At which biaxial strain in the (010) plane does Si5Ge6Sn (C2) reach an in-plane stress of 2.2 GPa, within 0.2 GPa? This is answered with PET-MAD-S 1.6 calculations in UPET. Only the settings -2, -1, +1 and +2 % are available for calculation.

Run 1 is at −1 % and gives −1.2 GPa.

The search has so far given a value that is too low. We used the fact that more stretching needs more tensile stress to choose the next setting. That setting is +2 %. The result is 2.3 GPa. The target is met within the tolerance. The search ends with this run.